This search looks for the strain along [110] under uniaxial stress that gives NaLaHfSnO6 (I-4) a volume per atom of 12.996 Å³, within 0.010 Å³. All runs use PET-OMAD-S in UPET. The available settings are -1.6, -0.8, 0, +0.8 and +1.6 %. No others can be run.

Starting point: −0.8 %. Result: 13.023 Å³. The result is too high. From physics, stretching a crystal usually gives it more volume. That points to −1.6 % as the next setting. −1.6 % gives 12.966 Å³. Result: no available setting fits. The target of 12.996 Å³ falls between −1.6 % and −0.8 %. Neither result is within the tolerance. Best result: −0.8 %, with 13.023 Å³. A straight line between the two would hit the target near −1.18 %.